We want to find the biaxial strain in the (11-20) plane at which ZnS (wurtzite) has a strain normal to the plane of −3.1 %, give or take 0.3 %. To get there we run CHGNet 0.3.0 calculations in the chgnet package. Keep in mind that runs are possible only at -3, -1.5, +1.5 and +3 %, and at no other setting.

Starting at −1.5 %, we get 1.9 %. Here the physics tells us where to go: a crystal that is stretched in a plane usually gets thinner across it. Our value is too high, so we step to +1.5 % and get −1.3 %.

From the last two runs, a linear estimate says about +3.2 %. We go to +3 %, as close as we can get, and the result is −2.9 %. That falls within the tolerance, so we are done.